Finding the strain along [010] under uniaxial stress that gives Si2GeO6 (C222) a chosen minimum direct gap

At which strain along [010] under uniaxial stress does the minimum direct gap of Si2GeO6 (C222) reach 4.477 eV, to within 0.009 eV? Calculations with PBE in SIESTA answer this. Calculations are limited to 0, +1, +2 and +3 %.

Starting at 0 %, the value comes out at 4.563 eV.
The first run used the setting at one end of the range, and its value was too high. Only settings on one side remain, so +1 % is next. It gives 4.535 eV.
A straight line through the last two runs reaches the target at about +3.1 %. The nearest available setting, +3 %, gives 4.453 eV.
On a linear estimate the target lies at about +2.4 %. The nearest setting that can be used is +2 %. It gives 4.498 eV.
Closest result: +2 %, at 4.498 eV. It is still outside the tolerance. The target of 4.477 eV falls between the results for the neighbouring settings +2 % and +3 %, and a straight line between them reaches it at about +2.5 %. No setting fits.